The question addressed here was at which strain along [001] under uniaxial stress the volume per atom of ZrNbMoN3 (P2_1/m) would equal 10.633 Å³ to within 0.008 Å³. It was answered with PBEsol calculations in Quantum ESPRESSO. The grid of settings comprised -1, 0, +1 and +2 % only.

The first run, at −1 %, gave 10.524 Å³. The result was too low. It is known that stretching a crystal usually gives it more volume. The search therefore moved to 0 %, and this run gave 10.576 Å³.

From the last two points, a linear estimate put the target at roughly +1.1 %. The closest setting, +1 %, was used next and gave 10.629 Å³. This agreed with the target of 10.633 Å³ within the tolerance, and no more runs were needed after three runs.